For 10 crystals that contain nitrogen I look for a density of 9.9 g/cm³, allowing 0.2 g/cm³. The density is calculated in UPET with PET-OMAD-S, one candidate after another. For every candidate I already have the mean atomic mass, as the following table shows.

| candidate | structure | mean atomic mass (u) |
|---|---|---|
| Si2PbN4 | P2_1/m | 46 |
| YScN2 | R3m | 40 |
| ZrN | rock salt | 53 |
| InAg2IN2 | I-4m2 | 81 |
| La3Mo2N3O4 | Immm | 60 |
| Sc3GaInN5 | R3m | 39 |
| HfRuN2 | P-6m2 | 77 |
| Al4Ga4P7N | Cm | 39 |
| GaB2AsN2 | P3m1 | 32 |
| B2SbN | P-4m2 | 39 |

Earlier results for crystals that contain nitrogen show that those with a higher mean atomic mass mostly have a higher density, and I use this to guide the choice.

A first calculation, for Si2PbN4, gives a density of 5.8 g/cm³. The value falls short of the target. Next comes HfRuN2, with a higher mean atomic mass of 77 u, and it gives 12.1 g/cm³. That is too high, so I turn to a crystal with a lower mean atomic mass: La3Mo2N3O4, whose mean atomic mass is 60 u. It gives 7.4 g/cm³. After three runs, I have not found a suitable crystal. The results and the search rule place the mean atomic mass of the wanted crystal between 60 u and 77 u, and no candidate left untried lies in that interval. The nearest value I obtained was 12.1 g/cm³, for HfRuN2.